The question here is which pressure sets the density of GaN (zinc blende) to 6.27 g/cm³, within 0.02 g/cm³, and we answer it with r2SCAN calculations in the unnamed plane-wave code. Only the settings -2, -1, 0, 0.3, 0.7, 1.5, 3, 5, 7.5 and 10 GPa are open to calculation.

Our first run uses 0.3 GPa and returns 6.12 g/cm³.

The value so far is too low. Since pressure raises the density, the next run moves to 5 GPa, which gives 6.26 g/cm³. With this value inside the tolerance, no further run is needed.